Which of the crystals that contain ruthenium has the net spin moment per atom we need

I went looking among 11 crystals that contain ruthenium for one with a net spin moment per atom of 0.991 μB (tolerance 0.040 μB), running SIESTA with PBE on one candidate after another.

The table below lists the density of states near the Fermi level of each candidate, which I took from earlier calculations.

| candidate | structure | DOS within 0.2 eV of the Fermi level (states/eV per atom) |
|---|---|---|
| NiAg2Ru | P4/mmm | 1.279 |
| Al2CoPtRu2 | P4mm | 0.752 |
| Ba2NbRuO6 | Fm-3m | 0.344 |
| TiTaCoRu | P4mm | 0.680 |
| NaLaRu2O6 | I-42m | 0.692 |
| Co3Rh2Ru | P3m1 | 1.091 |
| SrRu2PbO6 | I-42m | 0.489 |
| Ca2RuO4 | I4/mmm | 0.476 |
| Ti2MnRu | P4/mmm | 0.596 |
| Co3Ni3Ru2 | P-4m2 | 1.299 |
| CoNi2RuSi4 | Pm | 0.397 |

Earlier results for crystals that contain ruthenium show that those with a higher density of states near the Fermi level mostly have a larger net spin moment per atom, so I used that to guide my choice. I began with TiTaCoRu and found a net spin moment per atom of 0.393 μB. That was too low. I tried NiAg2Ru next, with a density of states near the Fermi level of 1.279 states/eV per atom, which is higher, and found 0.403 μB. As the last result was too low, the search moved to a higher density of states near the Fermi level and took Co3Ni3Ru2 (1.299 states/eV per atom), giving 1.148 μB. The search has come up empty. From what I have computed so far, and from the rule that steered the search, the density of states near the Fermi level of the crystal we are after ought to lie between 1.279 states/eV per atom and 1.299 states/eV per atom. None of the untried candidates has a value there. For Co3Ni3Ru2 I found 1.148 μB, which is the closest result.